# Finding the share of P replaced by As that gives ZnGeP2 (I-42d) the volume per atom we want

Suppose we want the volume per atom of ZnGeP2 (I-42d) to be 23.7 Å³, give or take 0.2 Å³. What share of P replaced by As is needed? Calculations with SevenNet-l3i5, using SevenNet, will tell us. You cannot pick any setting you like, though. A run can be carried out at 0, 25, 50, 75 and 100 % only.

A first run at 0 % returns 20.5 Å³. Our first run sat at one end of the range of settings, and the value it gave was too low. The only way forward is towards the other end, so we try 25 % next and obtain 21.2 Å³. The direction was right and the step too small, so we try 75 % next. It gives 22.7 Å³. We are getting closer, but not yet there. Going further, to 100 %, gives 23.6 Å³. The result is close enough to the target value of 23.7 Å³, so no further runs are needed.

Here, in order, is the full list of runs that we have just worked through.

```
share replaced (%)  volume per atom (Å³)
0                                   20.5
25                                  21.2
75                                  22.7
100                                 23.6
```